We had 10 crystals that contain cobalt and wanted one with a net spin moment per atom of 0.76 μB, give or take 0.04 μB. Each candidate took its own PBEsol calculation in SIESTA, one after the other. From earlier calculations we already had the mean nearest-neighbour distance of each candidate, listed below.

<table>
<tr><th>candidate</th><th>mean nearest-neighbour distance (Å)</th></tr>
<tr><td>NaCoF3 (Cmcm)</td><td>2.07</td></tr>
<tr><td>Co4SiGe (Pmn2_1)</td><td>2.32</td></tr>
<tr><td>BeCo (CsCl type)</td><td>2.20</td></tr>
<tr><td>FeCo2Pt (P2/m)</td><td>2.56</td></tr>
<tr><td>Zn5CoO6 (P3m1)</td><td>1.96</td></tr>
<tr><td>CoCu (C2/m)</td><td>2.41</td></tr>
<tr><td>Co2NiPt (I4/mmm)</td><td>2.53</td></tr>
<tr><td>InCo2Ni (I4/mmm)</td><td>2.61</td></tr>
<tr><td>TlCoF3 (P4/mmm)</td><td>2.21</td></tr>
<tr><td>Co2CuRu (C2/m)</td><td>2.51</td></tr>
</table>

For crystals that contain cobalt, earlier results suggested that when the mean nearest-neighbour distance was larger, the net spin moment per atom was mostly larger too. That steered the choice.

We picked Co2NiPt to start with, and it came out at 1.14 μB.

Since the result was above the target, we moved to a smaller mean nearest-neighbour distance and took Co4SiGe (2.32 Å), which gave 0.19 μB.

From the last two results, a straight line gave about 2.45 Å as the mean nearest-neighbour distance to aim for. Among the remaining crystals CoCu was closest, at 2.41 Å, and it gave 0.77 μB.

That matched the target of 0.76 μB, and the search ended after three runs.